Finding a crystal with a wanted substitution energy among aluminium-doped crystals that contain selenium

The question here is which of 11 aluminium-doped crystals that contain selenium has a substitution energy of 1.76 eV, within 0.10 eV. The substitution energy is calculated one candidate at a time with PBE+D3(BJ) in GPAW 26.7.0. The table below lists the change in volume per atom of each candidate, taken from earlier calculations.

| candidate | crystal structure | defect | change in volume (%) |
|---|---|---|---|
| HfSeS | P3m1 | Al-doped, cell of 24 atoms | −2.01 |
| Ga4TeSe3 | P3m1 | Al-doped, cell of 32 atoms | 0.06 |
| TiSn3Se4S4 | P3m1 | Al-doped, cell of 36 atoms | −2.33 |
| SnSeS | Cm | Al-doped, cell of 24 atoms | −4.44 |
| In4TeSe2S | P3m1 | Al-doped, cell of 32 atoms | −1.01 |
| TaNbSeS3 | P3m1 | Al-doped, cell of 24 atoms | 0.25 |
| TiSe2 | CdI2 type | Al-doped, cell of 27 atoms | 1.00 |
| PtSeS | P3m1 | Al-doped, cell of 24 atoms | −1.39 |
| WMo2SeS5 | P3m1 | Al-doped, cell of 36 atoms | 0.27 |
| GaIn3Se2S2 | P3m1 | Al-doped, −3% biaxial strain in the (0001) plane, cell of 32 atoms | 0.06 |
| WMoSe4 | P-6m2 | Al-doped, cell of 24 atoms | 1.24 |

For aluminium-doped crystals that contain selenium, previous calculations suggest that a larger change in volume per atom usually goes together with a higher substitution energy. The search made use of this trend.

The first calculation is for Al-doped Ga4TeSe3 and gives 0.02 eV. The value is too low. The next choice is therefore Al-doped WMoSe4, which has a larger change in volume per atom of 1.24 %, and its result is 2.91 eV. A straight line through the two latest results points to a change in volume per atom near 0.77 %. The remaining candidate closest to this is Al-doped TiSe2 (1.00 %). The calculation yields 1.81 eV. This matches the target of 1.76 eV within the tolerance, so the search among the crystals ends here.